# Finding the biaxial strain in the (110) plane that gives Cu3N (ReO3 type) a target strain normal to the plane

The question is which biaxial strain in the (110) plane brings the strain normal to the plane of Cu3N (ReO3 type) to 1.401 % within 0.200 %. I calculate this with r2SCAN in VASP. My calculations cover -1.6, -0.8, +0.8 and +1.6 % and nothing else.

My first run is at −0.8 % and yields 0.885 %.
The last result was too low. Since a crystal that is stretched in a plane usually gets thinner across it, the target lies toward −1.6 %, and that run gave 1.853 %.
No setting meets the tolerance. The target of 1.401 % lies between the results for −1.6 % and −0.8 %, which are neighbours, but neither is close enough. The closest is −1.6 % with 1.853 %, and a straight line between the two results reaches the target at about −1.23 %.